## Tuning the lattice parameter a of Pb5Te2SeS2 (I4mm) by pressure

Aim: find the pressure at which Pb5Te2SeS2 (I4mm) has a lattice parameter a of 4.351 Å (tolerance 0.002 Å). Method: PBEsol, run in VASP 6.6.1. Only 0, 0.5, 1, 1.5 and 2 GPa can be run, and nothing else is available.

At 0 GPa the result is 4.364 Å. As the value is too high and pressure usually shortens the lattice parameters, the search moves to 0.5 GPa. This gives 4.352 Å. This meets the target. Setting 0.5 GPa, result 4.352 Å, after two runs.